Finding the biaxial strain in the (001) plane at which SnPbO2 (P4/nmm) reaches a given mean nearest-neighbour distance

At which biaxial strain in the (001) plane would the mean nearest-neighbour distance of SnPbO2 (P4/nmm) come to 2.2846 Å, within 0.0020 Å? This was determined by PBE+D3(BJ) calculations in VASP 6.6.1. The workflow allowed runs at -1.6, -0.8, 0, +0.8 and +1.6 % and at no other settings.

The first run, at −1.6 %, gave 2.2781 Å. The current value was too low, and stretching a crystal usually moves its atoms apart. Accordingly, −0.8 % was chosen as the next setting. Its run gave 2.2856 Å. This met the tolerance, and no further runs were needed. In total, two runs were made.